My goal was a volume per atom of 9.14 Å³ for Al2O3 (corundum), within 0.04 Å³, by adjusting the isotropic strain. I did the calculations in the unnamed plane-wave code at the PBE level. The settings available to me are 0, +0.75, +1.5, +2.25 and +3 %, and nothing in between.

The first calculation was at 0 %. It came out at 8.76 Å³.

The last result was too low, and since a stretched lattice has more volume per atom, +1.5 % was the sensible next setting. That run gave 9.16 Å³. This is close enough to 9.14 Å³, and the search ended with that run.